Tuning the lattice parameter b of Sr2Al5Ga3 (P2) by pressure

Calculations with PET-OMat-S, run in UPET, were set up to find the pressure at which the lattice parameter b of Sr2Al5Ga3 (P2) reached 6.166 Å, give or take 0.007 Å. Only a fixed set of settings was available for the simulations: 0, 1, 2, 3 and 4 GPa.

The initial run was made at 4 GPa and gave 6.135 Å. With the current value too low, the search drew on a basic fact: pressure usually shortens the lattice parameters. Following it, the next run was made at 2 GPa and gave 6.203 Å. Drawing a straight line through the two latest results suggested about 3.1 GPa. The nearest setting, 3 GPa, gave 6.168 Å. This matched 6.166 Å closely enough, and the search was complete.